The goal here is to find the biaxial strain in the (100) plane at which Ni3PdSi3Ge (Pm) has a mean nearest-neighbour distance of 2.3187 Å, within 0.0007 Å. We answer this with PBEsol, using SIESTA. The runs can only be made at the following settings: -1, 0, +1 and +2 %.

A first calculation at 0 % yields 2.3094 Å. We know that stretching a crystal usually moves its atoms apart. With the current value too low, this points to +2 % as the next setting, which gives 2.3189 Å. With this result close enough to 2.3187 Å, the search ends after two runs. An interpolation between the runs places the exact value of 2.3187 Å near +1.96 %.